## The volume per atom of Si7Ge4Sn (Cm) as a function of share of Ge replaced by C: search for the target value

The share of Ge replaced by C at which the volume per atom of Si7Ge4Sn (Cm) reaches 19.470 Å³ within 0.400 Å³ is sought. It is determined by PBEsol calculations with VASP 6.6.1. Results can be obtained at 0, 25, 50, 75 and 100 % and at no intermediate or additional settings.

At 0 %, a value of 21.886 Å³ is obtained. With the end of the range already tried and found too high, the remaining settings all lay on one side. Of these, 25 % was chosen next. It gave 19.666 Å³. This is within the tolerance, and the search ends.